Our target is a density of 4.970 g/cm³ for PbO (Pbcm), within 0.200 g/cm³. We vary the share of Pb replaced by Sr and calculate each setting with rVV10 in the unnamed code. We restrict the search to 0, 25, 50, 75 and 100 %, since the setup allows runs at these settings only.

Our first run uses 0 % and returns 9.279 g/cm³. At the outermost setting the first run gives a value that is too high. The remaining candidates all lie on one side, and the next run, with 50 %, gives 7.500 g/cm³. The last step goes the right way but not far enough, so we continue to 100 %. It gives 4.918 g/cm³. This lies within the tolerance, and the search closes after three runs.